The density of states near the Fermi level across crystals that contain molybdenum: a search for a set value

Which of 10 crystals that contain molybdenum has a density of states near the Fermi level of 1.17 states/eV per atom, within 0.03 states/eV per atom, is determined by calculating the density of states near the Fermi level of one candidate at a time with PBE in VASP.

Values of mean nearest-neighbour distance for the candidates, as obtained in earlier calculations, are collected below.

```
candidate	mean nearest-neighbour distance (Å)
Ag3Mo (Fm-3m)	2.82
TaRe2Mo (P2/m)	2.72
MoSO (Cmmm)	2.14
Ti2NbMoN4 (P3m1)	2.15
Sr2TiMoO6 (P4/mmm)	2.13
NbMoSe4 (Cmmm)	2.54
NbMo2Ge6 (C222)	2.66
GaMo6P (Pm-3)	2.51
MnMoN (I-4m2)	2.02
Al2Mo (I4/mmm)	2.69
```

Earlier results for crystals that contain molybdenum show that those with a larger mean nearest-neighbour distance mostly have a higher density of states near the Fermi level. This guides the choice of candidates. Starting with GaMo6P, the calculated density of states near the Fermi level is 0.44 states/eV per atom. The result is too low. The next candidate therefore has a larger mean nearest-neighbour distance: Ag3Mo, at 2.82 Å, which gives 1.24 states/eV per atom. From the last two results, a linear estimate locates the target at a mean nearest-neighbour distance of about 2.79 Å. TaRe2Mo, at 2.72 Å, is the closest candidate left and gives 0.79 states/eV per atom. The search ends without a match. Given the results so far and the rule that guided the search, the wanted crystal should have a mean nearest-neighbour distance between 2.72 Å and 2.82 Å, yet none of the untried candidates falls in that interval. The closest result was that of Ag3Mo, at 1.24 states/eV per atom.